## Finding the biaxial strain in the (0001) plane that gives GaInS2 (P-6m2) a set mean nearest-neighbour distance

The biaxial strain in the (0001) plane is sought at which the mean nearest-neighbour distance of GaInS2 (P-6m2) comes to 2.4551 Å (tolerance 0.0020 Å). Method: MACE-MPA-0+D3(BJ) in MACE. The available settings are 0, +1.5, +3 and +4.5 %, and no others.

Start at 0 %, which gives 2.4401 Å. The current value is too low. As stretching a crystal usually moves its atoms apart, +3 % is the setting to try next. It gives 2.4710 Å. A linear estimate puts the target at about +1.5 %, so +1.5 % is next and gives 2.4552 Å. This is within the tolerance of the target, so the search ends.